Searching among crystals that contain indium for a chosen elastic constant C33

The search here runs through 15 crystals that contain indium, looking for an elastic constant C33 of 65.6 GPa within 10.0 GPa. Each candidate is calculated in turn with PBE, using CP2K.

Each candidate's mean nearest-neighbour distance has been calculated before, and the values are listed below.

| candidate | mean nearest-neighbour distance (Å) |
|---|---|
| GaInAs2 (P-4m2) | 2.5614 |
| GaIn2BiO6 (R3) | 2.1157 |
| AlIn2N3 (P-3m1) | 2.2292 |
| GaInCu2O4 (P-3m1) | 1.9390 |
| Al2InAs3 (P3m1) | 2.5123 |
| In2ICl (P4/mmm) | 3.4047 |
| InPS4 (I-4) | 2.1428 |
| LuGa2InO6 (P-3m1) | 2.0222 |
| AlGaIn2O6 (R3) | 1.9804 |
| InBSbP (R3m) | 2.2133 |
| Sc3In2N5 (I4/mmm) | 2.2505 |
| Al2InBi3 (P3m1) | 2.8116 |
| Li3In (I4/mmm) | 2.9705 |
| AlIn3Sb2P2 (R3m) | 2.6514 |
| GaInN2 (P3m1) | 2.0367 |

A useful pattern holds for crystals that contain indium in earlier results: a larger mean nearest-neighbour distance mostly comes with a lower elastic constant C33.

To begin, In2ICl is calculated. Its elastic constant C33 is 32.4 GPa.

Below the target, then. Next in line is Li3In, chosen for its smaller mean nearest-neighbour distance of 2.9705 Å, and it gives 27.2 GPa.

The result for Li3In moved away from the target, against the rule of thumb, so mean nearest-neighbour distance is not all that counts. The search goes on. To bring the value up, a crystal with a smaller mean nearest-neighbour distance is chosen: Al2InBi3, at 2.8116 Å. It gives 68.6 GPa.

This crystal fits, and the search ends here.